### Which of the crystals of space group C2 that contain tellurium has the wanted Debye temperature?

Using PET-MAD-S 1.6+D3(BJ) in UPET 0.3.1, we calculate the Debye temperature of 10 crystals of space group C2 that contain tellurium one at a time until one comes to 135 K, within 2 K.

The table below gives the mean nearest-neighbour distance for each candidate, as obtained in earlier calculations.

| candidate | mean nearest-neighbour distance (Å) |
|---|---|
| Mg2Cd3HgTe6 | 2.797 |
| Al2Ag2TeSe3 | 2.480 |
| ZnCd2Te3 | 2.709 |
| Cd2Cu3AgGe2Te8 | 2.607 |
| In2Ag2Te3Se | 2.683 |
| Zn2Cd4TeS5 | 2.439 |
| Zn2Cd4Te3S3 | 2.514 |
| Cd2CuAg3Ge2Te8 | 2.648 |
| Mg2CdHg3Te6 | 2.798 |
| In2Ag2TeSe3 | 2.628 |

Among crystals of space group C2 that contain tellurium, a larger mean nearest-neighbour distance has mostly gone together with a lower Debye temperature in earlier results. This helps us decide which candidate to try.

Our first choice is Cd2CuAg3Ge2Te8. Its Debye temperature is 164 K.

That is too high, so next comes a crystal with a larger mean nearest-neighbour distance: Mg2CdHg3Te6, whose mean nearest-neighbour distance is 2.798 Å. It gives 135 K.

So this is the crystal in question, and no further candidates need to be checked.